Searching antimony-doped crystals for a target change in volume per atom

Using r2SCAN in the unnamed plane-wave code, we calculate the change in volume per atom of 11 antimony-doped crystals one after another until one reaches 1.789 % within 0.080 %. Earlier calculations provide the distance to the site's neighbours for every candidate, as the following table shows.

<table>
<tr><th>candidate</th><th>crystal structure</th><th>defect</th><th>mean distance to neighbours (Å)</th></tr>
<tr><td>ZrN</td><td>rock salt</td><td>Sb-doped, cell of 32 atoms</td><td>2.319</td></tr>
<tr><td>Ni3Si</td><td>Cu3Au type</td><td>Sb-doped, cell of 32 atoms</td><td>2.546</td></tr>
<tr><td>LiInSe2</td><td>I4_1/amd</td><td>Sb-doped, cell of 32 atoms</td><td>2.976</td></tr>
<tr><td>AlP</td><td>zinc blende</td><td>Sb-doped, cell of 54 atoms</td><td>2.566</td></tr>
<tr><td>Fe3Ge</td><td>Cu3Au type</td><td>Sb-doped, cell of 32 atoms</td><td>2.658</td></tr>
<tr><td>FeCo</td><td>CsCl type</td><td>Sb-doped, cell of 32 atoms</td><td>2.550</td></tr>
<tr><td>Pt</td><td>fcc</td><td>Sb-doped, cell of 27 atoms</td><td>2.797</td></tr>
<tr><td>Cu</td><td>fcc</td><td>Sb-doped, cell of 27 atoms</td><td>2.627</td></tr>
<tr><td>Mg2Si</td><td>antifluorite</td><td>Sb-doped, cell of 48 atoms</td><td>2.906</td></tr>
<tr><td>Ca3GeO</td><td>Pm-3m</td><td>Sb-doped, cell of 40 atoms</td><td>3.393</td></tr>
<tr><td>SnPb4TeSe4</td><td>Cm</td><td>Sb-doped, cell of 30 atoms</td><td>2.976</td></tr>
</table>

We rely on earlier results for antimony-doped crystals, in which a larger distance to the site's neighbours mostly accompanies a smaller change in volume per atom, to select among the candidates. The first candidate, Sb-doped Mg2Si, gives 1.088 %. The value falls short of the target, and we choose Sb-doped Fe3Ge, whose distance to the site's neighbours is smaller at 2.658 Å. It gives 1.801 %. The result identifies this crystal as the one sought.